## Picking one of the crystals of space group Cmc2_1 by its band gap

The task is to pick out, from 11 crystals of space group Cmc2_1, a crystal whose band gap is 5.1 eV within 0.2 eV. Each candidate is calculated in turn with LDA, using GPAW. The crystal structures were relaxed beforehand with a different method, HSE06.

Below, each candidate is listed with its mean atomic mass, which was known beforehand.

| candidate | mean atomic mass (u) |
|---|---|
| Ga3SbN2 | 59.8 |
| Mg2PN3 | 20.3 |
| Si2N2O | 20.0 |
| Zn3TeS2 | 64.6 |
| Mg2SbN3 | 35.4 |
| Ag2SnTe2Se | 111.4 |
| Ga3PN2 | 44.7 |
| Ga3AsN2 | 52.0 |
| BaMgF4 | 39.6 |
| BaSnPbO4 | 75.3 |
| BaSrSnO4 | 58.2 |

The choice was guided by earlier results for crystals of space group Cmc2_1, where those with a higher mean atomic mass mostly had a smaller band gap.

The first calculation, for Mg2SbN3, gave 1.6 eV. Too low, so the search moved to a lower mean atomic mass. The next candidate, Si2N2O with 20.0 u, gave 5.2 eV. That matches the target of 5.1 eV within the tolerance, so this is the crystal I was looking for. It took two runs to find it.